We want to find, among 8 crystals of four elements, a crystal with a band gap of 6.90 eV, allowing 0.20 eV either way. The band gap is calculated one candidate after another with PBE0+D3(BJ)-ATM in the unnamed plane-wave code. Before these calculations, the structures were relaxed with r2SCAN, a different method.

The mean atomic mass is already known for every candidate and is listed in the table below.

| candidate | mean atomic mass (u) |
|---|---|
| Mg2Zn2CdTe5 (Imm2) | 92.98 |
| Mg4SiGeO8 (F-43m) | 23.28 |
| Hf2NbVO8 (I-4) | 52.40 |
| AlGa2SbAs2 (P3m1) | 73.01 |
| Mg4TiSiO8 (F-43m) | 21.51 |
| Sc2TaVO8 (I-4) | 37.48 |
| Ba2TaInO6 (P4/mmm) | 66.64 |
| Zr2NbVO8 (I-4) | 37.86 |

For crystals of four elements, earlier results indicate that mean atomic mass and band gap mostly run against each other. A higher mean atomic mass tends to mean a smaller value of band gap, and we let this steer the search.

1. The first candidate is Hf2NbVO8, and its band gap comes out as 3.42 eV.
2. That falls short, so we pick a candidate with a lower mean atomic mass, namely Mg4TiSiO8 (21.51 u), which yields 7.31 eV.
3. If the last two results are joined by a straight line, the target falls at a mean atomic mass of about 24.77 u. The remaining candidate closest to this is Mg4SiGeO8, with 23.28 u, and we find 6.68 eV.

Having completed three runs, we can state the outcome of the exercise. The rule of the search, read against the results obtained, requires a mean atomic mass between 21.51 u and 23.28 u if the crystal is to reach 6.90 eV. Since none of the remaining candidates has a mean atomic mass in that range, the search stops here without a match, the nearest result being 6.68 eV for Mg4SiGeO8.